Which of 11 films with (11-20) faces that contain phosphorus has a work function of 5.347 eV, within 0.050 eV? We calculated the work function one candidate at a time with PBE in VASP.

The mean nearest-neighbour distance of every candidate is available from earlier calculations and is collected here.

<table>
<tr><th>candidate</th><th>crystal structure</th><th>film</th><th>mean nearest-neighbour distance (Å)</th></tr>
<tr><td>B2SbP(11-20)</td><td>P3m1</td><td>5.2 Å</td><td>1.99</td></tr>
<tr><td>TaNbAsP(11-20)</td><td>P3m1</td><td>6.7 Å</td><td>2.51</td></tr>
<tr><td>In4Sb2PN(11-20)</td><td>–</td><td>8 Å, N at the surface</td><td>2.43</td></tr>
<tr><td>Cu2PBr(11-20)</td><td>R3m</td><td>3.6 Å</td><td>2.22</td></tr>
<tr><td>Mo3P2C(11-20)</td><td>–</td><td>10 Å, C at the surface</td><td>2.28</td></tr>
<tr><td>B3SbP2(11-20)</td><td>P3m1</td><td>10.2 Å</td><td>1.99</td></tr>
<tr><td>Al4P2S2O(11-20)</td><td>–</td><td>8 Å, O at the surface</td><td>2.19</td></tr>
<tr><td>Hf2PN(11-20)</td><td>R-3m</td><td>6.8 Å</td><td>2.27</td></tr>
<tr><td>InBPN(11-20)</td><td>R3m</td><td>5.1 Å</td><td>1.75</td></tr>
<tr><td>ZnSiP2(11-20)</td><td>P3m1</td><td>5.7 Å</td><td>2.24</td></tr>
<tr><td>InSb2P3(11-20)</td><td>P-6m2</td><td>7.0 Å</td><td>2.52</td></tr>
</table>

Since films with (11-20) faces that contain phosphorus with a larger mean nearest-neighbour distance have mostly shown a smaller work function in earlier results, the candidates are chosen with this in mind.

The first candidate is InSb2P3(11-20), whose work function comes out as 4.485 eV. The value is below the target, and the next candidate therefore has a smaller mean nearest-neighbour distance. For Al4P2S2O(11-20), with 2.19 Å, the result is 4.789 eV. The result is under the target, so the next choice was B2SbP(11-20), with its smaller mean nearest-neighbour distance of 1.99 Å. It gives 5.351 eV. The target, 5.347 eV, is thus matched within the tolerance, and the search ends with this crystal after three runs.